**A target minimum direct gap among crystals that contain iodine**

Calculations with PBE+D3(BJ) in VASP 6.6.1 are run on 13 crystals that contain iodine in turn. The aim is a minimum direct gap of 1.36 eV. The tolerance is 0.08 eV.

The following table lists the formation energy of each candidate. These values come from earlier calculations.

\begin{tabular}{lrr}
\hline
candidate & structure & formation energy (eV/atom) \\
\hline
LiIO4 & I4\_1/a & -0.7659 \\
AlCuI4 & C2/m & -0.6647 \\
BeIBr & Ima2 & -0.9807 \\
AgAuIBr & P3m1 & -0.1915 \\
Hg2PbI6 & R3m & -0.6544 \\
ScSbI6 & R3 & -1.1304 \\
YI3 & P-31m & -1.7555 \\
AgAuI2 & P3m1 & -0.2290 \\
As4Se3SI4 & Pm & -0.3243 \\
CdI2 & P3m1 & -0.8615 \\
Sb2SeSI2 & Pmc2\_1 & -0.5054 \\
BiSbI6 & R3 & -0.7276 \\
ZrHfI4Cl4 & P2 & -1.5806 \\
\hline
\end{tabular}

Among crystals that contain iodine, a higher formation energy mostly goes with a smaller minimum direct gap. The search uses this to choose the next candidate. The first calculation is for ScSbI6. The minimum direct gap is 2.14 eV. Since the value is too high, the next crystal needs a higher formation energy. LiIO4 has a formation energy of -0.7659 eV/atom. Its calculated value is 1.67 eV. The last two results define a straight line in formation energy. This line meets the target near -0.5255 eV/atom. Sb2SeSI2 is nearest to that, at -0.5054 eV/atom, and gives 1.42 eV. The target of 1.36 eV is met by this crystal. The search stops after three runs.